# Which of the crystals that contain zinc has the wanted mean nearest-neighbour distance

Among 13 crystals that contain zinc, I searched for one with a mean nearest-neighbour distance of 2.3733 Å, to within 0.0300 Å, calculating candidates one by one with LDA in SIESTA.

I already have the mean atomic mass for all candidates, as follows.

| candidate | mean atomic mass (u) |
|---|---|
| Mg2ZnCdS4 (Pm) | 44.3 |
| Zn2AlAgS4 (I-42m) | 49.2 |
| MgZnTe2 (R-3m) | 86.2 |
| ZnCdSeS (P3m1) | 72.2 |
| Sc2ZnSnN4 (Pm) | 41.3 |
| Mg3Zn3Te5Se (P3m1) | 82.2 |
| MgZn2Cd3O6 (P31m) | 49.0 |
| ZnS (NiAs type) | 48.7 |
| ZnS (R3m) | 48.7 |
| ZnCdTe2 (R3m) | 108.2 |
| Zn8Se5S3 (R3m) | 63.4 |
| ZnIn2Te4 (I-4) | 115.1 |
| ZnCdW2O8 (P2) | 56.1 |

For crystals that contain zinc, earlier results suggest that the mean nearest-neighbour distance is mostly larger when the mean atomic mass is higher. I pick the next candidate with this in mind.

The first run, on Sc2ZnSnN4, gives 2.0408 Å.

Too low, so I move to a higher mean atomic mass and pick ZnCdSeS (72.2 u). The result is 2.4253 Å.

Going by a straight line through the last two results, the target lies near a mean atomic mass of 68.0 u. The closest remaining candidate is Zn8Se5S3, at 63.4 u, which gives 2.3461 Å.

I stopped here, since this crystal fits the target of 2.3733 Å.